Selection of a crystal with a given effective hole mass from crystals that contain gallium

Objective: identify which of 9 crystals that contain gallium has an effective hole mass of 3.194 mₑ, within 0.070 mₑ. The effective hole mass is calculated for one candidate at a time with rSCAN in VASP 6.6.1. The geometries are those obtained from an earlier relaxation with PBEsol.

The minimum direct gap of each candidate, known from earlier calculations, is listed below.

```json
[
  {"candidate": "AlGaSbP", "structure": "R3m", "minimum direct gap (eV)": 0.8},
  {"candidate": "Al3Ga4N7", "structure": "R3m", "minimum direct gap (eV)": 2.9},
  {"candidate": "Ga2AsP", "structure": "Cm", "minimum direct gap (eV)": 1.4},
  {"candidate": "ScGa3O6", "structure": "R3", "minimum direct gap (eV)": 4.2},
  {"candidate": "Al2Ga3Sb5", "structure": "Imm2", "minimum direct gap (eV)": 0.9},
  {"candidate": "Al3Ga3InP7", "structure": "Cm", "minimum direct gap (eV)": 1.9},
  {"candidate": "AlGaIn2O6", "structure": "P-6m2", "minimum direct gap (eV)": 2.8},
  {"candidate": "AlGa3O6", "structure": "Cm", "minimum direct gap (eV)": 3.4},
  {"candidate": "AlGa2P2N", "structure": "Cm", "minimum direct gap (eV)": 0.8}
]
```

The choice is guided by earlier results for crystals that contain gallium: in these, the effective hole mass is mostly larger where the minimum direct gap is larger.

Starting with AlGa2P2N, the calculation yields an effective hole mass of 0.483 mₑ.

Below target. Selecting a larger minimum direct gap: AlGa3O6, minimum direct gap 3.4 eV, result 3.174 mₑ.

The result agrees with the target of 3.194 mₑ within the tolerance. This crystal is therefore the one sought, found after two runs.